**Finding a crystal with a wanted Debye temperature among crystals of space group I4mm**

The aim is to find, among 10 crystals of space group I4mm, one with a Debye temperature of 430 K (tolerance 10 K). Each candidate is calculated in turn with PET-OMat-S in UPET.

From earlier calculations, the candidates have the following mean nearest-neighbour distances:

```
candidate   mean nearest-neighbour distance (Å)
BaCuGe3                                   2.739
CoRhRu                                    2.570
MnAl4FeMo6                                2.614
NbW2Si3Ge3                                2.671
InSnBi                                    3.348
BaAl3Cu                                   2.758
VWSi                                      2.646
VW2Si3Ge3                                 2.611
HfTi3CrN5                                 2.084
TaW2Si3Ge3                                2.668
```

Earlier results for crystals of space group I4mm show that those with a larger mean nearest-neighbour distance mostly have a lower Debye temperature, which guides the choice.

First up is InSnBi: 91 K.

Below the target, hence BaCuGe3 next, whose mean nearest-neighbour distance of 2.739 Å is smaller. Result: 250 K.

Too low. Next is CoRhRu, with the smaller mean nearest-neighbour distance of 2.570 Å, giving 502 K.

The last two results, joined by a straight line, suggest a mean nearest-neighbour distance of roughly 2.618 Å. The remaining candidate nearest to it, MnAl4FeMo6 at 2.614 Å, yields 436 K.

The target, 430 K, is met within tolerance, so the search ends with this crystal after four runs.